Protocol: finding a chosen formation energy within a set of crystals of space group R32

Out of 12 crystals of space group R32 we seek one whose formation energy is -0.5422 eV/atom to within 0.0900 eV/atom, computing the formation energy for one candidate at a time with PBE in VASP 6.6.1.

Before the search starts, the volume per atom of the candidates is already available from earlier calculations. The values are collected here.

```json
[
  {"candidate": "Au5Bi", "volume per atom (Å³)": 20.07},
  {"candidate": "Zr3Te2S", "volume per atom (Å³)": 22.24},
  {"candidate": "RbHg2BO3F2", "volume per atom (Å³)": 22.19},
  {"candidate": "LaSc2BO6", "volume per atom (Å³)": 12.26},
  {"candidate": "GeO2", "volume per atom (Å³)": 19.41},
  {"candidate": "LaIn2BO6", "volume per atom (Å³)": 13.16},
  {"candidate": "LaGa2BO6", "volume per atom (Å³)": 11.17},
  {"candidate": "LaAl2BO6", "volume per atom (Å³)": 10.32},
  {"candidate": "GaInO3", "volume per atom (Å³)": 11.65},
  {"candidate": "TiFeO3", "volume per atom (Å³)": 10.52},
  {"candidate": "LaAl2AsO6", "volume per atom (Å³)": 10.67},
  {"candidate": "Ba3Cu3SiGe2", "volume per atom (Å³)": 26.11}
]
```

A guide for the search comes from earlier results for crystals of space group R32. Within this group, a larger volume per atom mostly goes with a higher formation energy.

1. The first candidate is LaSc2BO6, with a formation energy of -2.9884 eV/atom.
2. Because the last result falls short of the target, Ba3Cu3SiGe2 is taken next for its larger volume per atom of 26.11 Å³. Its result is -0.3399 eV/atom.
3. Since the value is too high, the next crystal should have a smaller volume per atom. The choice is Zr3Te2S, at 22.24 Å³, and it yields -1.0431 eV/atom.

The search ends here without a match. From the results so far and the rule that guided the search, the wanted crystal should have a volume per atom between 22.24 Å³ and 26.11 Å³, but none of the untried candidates falls in that range. The closest result was that of Ba3Cu3SiGe2, with -0.3399 eV/atom.